This page tracks a search through 10 sheets that contain selenium for a minimum direct gap of 0.38 eV within 0.04 eV, with each candidate calculated separately in VASP at the rev-vdW-DF2 level. Below is the mean nearest-neighbour distance of every candidate as obtained in earlier calculations.

| candidate | form | mean nearest-neighbour distance (Å) |
|---|---|---|
| BiSb3Se6 | 2 layers | 2.84 |
| Sc4Te5Se | 2 layers | 2.80 |
| Ga3InSe4 | single layer | 2.50 |
| SnSeS | single layer | 2.65 |
| PtSn2Se5S | 2 layers | 2.58 |
| ZrSe2 | 4 layers | 2.70 |
| GaIn3Se3S | 2 layers | 2.56 |
| Pt4Se7S | 2 layers | 2.49 |
| Ga2InSe3 | 2 layers | 2.52 |
| Sc2GeTe2Se2 | single layer | 2.72 |

For sheets that contain selenium, earlier results suggest that the mean nearest-neighbour distance and the minimum direct gap mostly move in opposite directions, so those with a larger mean nearest-neighbour distance tend to have a smaller minimum direct gap. This guides the choice. The first candidate is PtSn2Se5S, and its minimum direct gap comes out as 0.94 eV. That is too high, so a crystal with a larger mean nearest-neighbour distance is next: Sc2GeTe2Se2, whose mean nearest-neighbour distance is 2.72 Å. It gives 0.64 eV. A straight line through the last two results puts the target at a mean nearest-neighbour distance of about 2.84 Å. Of the remaining candidates, BiSb3Se6 comes nearest with 2.84 Å, and it gives 0.38 eV. Since the result agrees with the target value, 0.38 eV, within the tolerance, this is the crystal we wanted.